### A screen of crystals that contain tantalum for a chosen volume per atom

Among 11 crystals that contain tantalum, we look for one whose volume per atom comes to 14.12 Å³, with a tolerance of 0.20 Å³. We compute the volume per atom candidate by candidate, using PET-OMat-S in UPET 0.3.1. The table below lists the known mean atomic mass of each candidate.

```
candidate  structure  mean atomic mass (u)
TaNbVCN2        Amm2                    61
TaFe2B4         Immm                    48
Ta4CN           P31m                   125
TaNbC           P2/m                    95
ScTaFe4       P6_3mc                    75
Ta2Se8I         I422                   102
TiTaWC3         C2/c                    75
Zr3TaN4         R-3m                    64
Ti2TaRu3      P4/mmm                    97
Ta2VO6          Cmmm                    57
Ta5MoC3N3       P3m1                    90
```

For crystals that contain tantalum, earlier results link a higher mean atomic mass to a larger volume per atom in most cases, and this guides the choice.

We begin the search with Ti2TaRu3. Its volume per atom comes out as 15.06 Å³.

Since the last value is too high, the next candidate is TaNbC, with a lower mean atomic mass of 95 u. We obtain 14.13 Å³.

The search stops here, after two runs, because this crystal meets the target closely enough.